# Which of the films with (11-20) faces has the wanted ionisation energy

We search 13 films with (11-20) faces for one with an ionisation energy of 4.835 eV, within 0.100 eV. Each candidate is calculated separately with HSE06 in VASP. Before the calculations, the structures were relaxed with PBE. Earlier calculations provide the following values of band gap for the candidates.

```json
[
  {"candidate": "GeSnTeSe(11-20)", "crystal structure": "R3m", "film": "8.5 Å", "band gap (eV)": 1.2},
  {"candidate": "Al4GaP5(11-20)", "crystal structure": "R3m", "film": "3.9 Å", "band gap (eV)": 3.0},
  {"candidate": "AlGaSbP(11-20)", "crystal structure": "P3m1", "film": "8.3 Å", "band gap (eV)": 1.9},
  {"candidate": "PbSb2O6(11-20)", "crystal structure": "P-31m", "film": "10.8 Å", "band gap (eV)": 3.5},
  {"candidate": "Mg4TeSe3(11-20)", "crystal structure": "R3m", "film": "8.7 Å", "band gap (eV)": 3.2},
  {"candidate": "Ga3SbAs2(11-20)", "crystal structure": "P3m1", "film": "8.4 Å", "band gap (eV)": 1.5},
  {"candidate": "GaInSb2(11-20)", "crystal structure": "R3m", "film": "11.4 Å", "band gap (eV)": 1.0},
  {"candidate": "PbAs2O6(11-20)", "crystal structure": "P-31m", "film": "5.0 Å", "band gap (eV)": 4.9},
  {"candidate": "ZnBe3Te2S2(11-20)", "crystal structure": "R3m", "film": "9.6 Å", "band gap (eV)": 2.6},
  {"candidate": "LaLuO3(11-20)", "crystal structure": "P3m1", "film": "5.6 Å", "band gap (eV)": 3.5},
  {"candidate": "Al2CS(11-20)", "crystal structure": "R3m", "film": "10.4 Å", "band gap (eV)": 1.7},
  {"candidate": "MgAl2N2(11-20)", "crystal structure": "R-3m", "film": "9.1 Å", "band gap (eV)": 1.5},
  {"candidate": "AlInCdO4(11-20)", "crystal structure": "R3m", "film": "6.7 Å", "band gap (eV)": 2.6}
]
```

In films with (11-20) faces, a higher ionisation energy mostly goes with a larger band gap, according to earlier results. This guides the search. The search begins with Al2CS(11-20). The result is 5.252 eV. Since the result is too high, the next candidate has a smaller band gap: GeSnTeSe(11-20), at 1.2 eV, giving 5.045 eV. This is too high, so we pick a crystal with a smaller band gap: GaInSb2(11-20), at 1.0 eV. It gives 4.895 eV. That is the crystal we were after. The search ends.